Screening chlorine-doped crystals for a given substitution energy

This section looks for a crystal among 15 chlorine-doped crystals whose substitution energy is 2.93 eV, give or take 0.30 eV. Candidates are calculated one by one with PBEsol in the unnamed plane-wave code. Each candidate's change in volume per atom has been calculated before, and the values are gathered here.

| candidate | crystal structure | defect | change in volume (%) |
|---|---|---|---|
| TlAg2I3 | Cmcm | Cl-doped, cell of 24 atoms | -0.977 |
| Al2O3 | R-3c | Cl-doped, cell of 40 atoms | 5.606 |
| MgSb2O6 | P4_2/mnm | Cl-doped, cell of 36 atoms | 4.928 |
| CdCu2SnTe2Se2 | Fmm2 | Cl-doped, cell of 32 atoms | -1.399 |
| TiS | WC type | Cl-doped, cell of 54 atoms | 0.083 |
| ThO2 | I4/mmm | Cl-doped, −2% biaxial strain in the (001) plane, cell of 24 atoms | 2.385 |
| ZnAlNO | Pmc2_1 | Cl-doped, cell of 32 atoms | 4.892 |
| ZnSe2O5 | Pbcn | Cl-doped, cell of 32 atoms | 4.052 |
| PtS | P4_2/mmc | Cl-doped, −0.75% biaxial strain in the (001) plane, cell of 32 atoms | 0.670 |
| InP | rock salt | Cl-doped, cell of 32 atoms | 1.271 |
| In2Cu2SeS3 | C2 | Cl-doped, cell of 32 atoms | 1.992 |
| ZnWO4 | P2/c | Cl-doped, cell of 24 atoms | 6.585 |
| RuO3 | P6_322 | Cl-doped, cell of 24 atoms | 3.860 |
| GaInS2 | Pmn2_1 | Cl-doped, cell of 32 atoms | -2.271 |
| In2Ag2Se3S | C2 | Cl-doped, cell of 32 atoms | 2.202 |

For chlorine-doped crystals, a larger change in volume per atom has mostly gone along with a higher substitution energy in earlier results. That trend guides which candidate to try.

1. The first candidate is Cl-doped ZnAlNO, with a substitution energy of 4.83 eV.
2. Too high, so a smaller change in volume per atom is called for. The next choice is Cl-doped RuO3, at 3.860 %, and it yields 0.92 eV.
3. A straight line through the last two results puts the target at a change in volume per atom of about 4.391 %. Of the remaining candidates, Cl-doped ZnSe2O5 (4.052 %) comes closest, and it gives 2.85 eV.

So this crystal is the one sought, found in three runs.